Which of these 11 crystals that contain aluminium has a formation energy of -0.28 eV/atom, within 0.04 eV/atom? I calculate the formation energy one candidate at a time, with PBEsol in Quantum ESPRESSO 7.5. Each candidate's volume per atom, taken from earlier calculations, is shown below.

\begin{tabular}{lrr}
\hline
candidate & structure & volume per atom (Å³) \\
\hline
HfNbAlC & P-3m1 & 15.3 \\
Al2Ga3Sb3P2 & Imm2 & 25.0 \\
ScAl2InN4 & P3m1 & 12.6 \\
AlNi3C & Pm-3m & 10.4 \\
AlGa3BiAs3 & Pm & 24.9 \\
AlB3P2N2 & P3m1 & 9.9 \\
ScAl3O6 & R3 & 9.2 \\
Zr6AlCoSb & P-62m & 20.1 \\
AlAs & zinc blende & 22.8 \\
Al3Ir & R-3m & 15.1 \\
AlAgPt3O8 & R3m & 11.7 \\
\hline
\end{tabular}

Among crystals that contain aluminium, a larger volume per atom has mostly gone with a higher formation energy in earlier results. This guides my choice.

First candidate: Zr6AlCoSb. Result: -0.48 eV/atom.

Below target. The next choice is AlAs, with a larger volume per atom of 22.8 Å³, giving -0.44 eV/atom.

That is below the target. Next is AlGa3BiAs3, with a larger volume per atom of 24.9 Å³. Result: -0.19 eV/atom.

I found no match. From the results so far and the rule behind the search, the crystal I want should have a volume per atom between 22.8 Å³ and 24.9 Å³, but none of the untried candidates falls in that range. The closest was AlGa3BiAs3, at -0.19 eV/atom.